The Young's modulus across crystals that contain magnesium and the search for a match

The question here is which of 10 crystals that contain magnesium has a Young's modulus of 31 GPa to within 1 GPa. We calculate the Young's modulus candidate by candidate with PET-OMat-S, using UPET 0.3.1.

The mean nearest-neighbour distance of each candidate is known from earlier calculations and is listed below.

```
candidate,structure,mean nearest-neighbour distance (Å)
Mg8Te3Se4S,P3m1,2.621
MgBeCd2Se4,Pmm2,2.448
MgNi2AgGe2,Pmn2_1,2.507
Mg2AlCuSe4,I-42m,2.470
MgCu2SiS4,Pmn2_1,2.229
MgHgS2,P-4m2,2.502
MgBr2,P6_3/mmc,2.614
Mg2Hg3Pt3,Pm,2.768
Mg6SnAs,Amm2,2.923
MgZn2Se2S,I-4m2,2.453
```

Earlier work on crystals that contain magnesium shows that their mean nearest-neighbour distance and Young's modulus mostly move in opposite directions: a larger mean nearest-neighbour distance tends to mean a lower Young's modulus. This informs our choice. We begin with Mg8Te3Se4S, whose Young's modulus comes out at 36 GPa. The result exceeds the target, which points to a larger mean nearest-neighbour distance. We therefore take Mg2Hg3Pt3 (2.768 Å) and obtain 44 GPa. The result for Mg2Hg3Pt3 moved away from the target, against the rule of thumb, so the mean nearest-neighbour distance is not all that matters here. We continue the search. Being above the target, this calls for a candidate with a larger mean nearest-neighbour distance. Mg6SnAs, at 2.923 Å, gives 31 GPa. This is within the tolerance of the target value, so this crystal is the one we were looking for, found after three runs.